# TlMo3Te3 (P6_3/m): the strain along [11-20] under uniaxial stress needed for a wanted uniaxial stress

I search for the strain along [11-20] under uniaxial stress that brings the uniaxial stress of TlMo3Te3 (P6_3/m) to -0.3 GPa ± 0.1 GPa, calculating with PBEsol in GPAW 26.7.0. I can run calculations only at the following settings: -1.5, -0.75, +0.75 and +1.5 %.

My first run is at +0.75 %. It gives 0.3 GPa. Result so far: too high. It is known that more stretching needs more tensile stress, which points to -0.75 %. That run gives -0.3 GPa. This meets the target within the tolerance, which ends the search after two runs.